Which of 9 crystals of space group C2 has a minimum direct gap of 4.028 eV, within 0.100 eV? We answer this one candidate at a time. Each calculation uses PBEsol in Quantum ESPRESSO 7.5.

The table below lists the known mean atomic mass of each candidate.

```
candidate    mean atomic mass (u)
Zr3Si3N8                     33.6
Li4YTaO6                     32.8
K2SnPbO3                     64.6
KLiNb2O6                     32.8
Zn6TeSe3S2                   68.4
CdHgSnSe2S2                  93.4
Ga2Cu2SeS3                   55.2
Al6SbAs2P3                   43.9
CdHg2Se3                    125.1
```

We limit the rule to crystals of space group C2. For these, earlier results show that a higher mean atomic mass mostly means a smaller minimum direct gap. The next candidate is chosen accordingly.

1. The first candidate is Ga2Cu2SeS3. Its minimum direct gap comes out as 0.527 eV.
2. The value falls short of the target. We pick a lower mean atomic mass. Li4YTaO6 has 32.8 u and yields 3.997 eV.

This crystal meets the target of 4.028 eV. The search stops here.